This search concerns LiAlO2 (R-3m). We want its lattice parameter c to come to 14.714 Å, within 0.010 Å, by choosing the share of Al replaced by Ga. Each setting is calculated with revPBE in the unnamed plane-wave code. Only a fixed set of settings is available. These are 0, 33.3, 66.7 and 100 %.

At 33.3 %, the first run gives 14.621 Å. The result is below the target. We do not yet know the direction. A second run at 0 % gives 14.517 Å.

By a straight line through the last two points, the target lies at about 63 %. We run at 66.7 %, the nearest setting. This gives 14.714 Å. The target of 14.714 Å is met at 66.7 %, with 14.714 Å. In total we made three runs.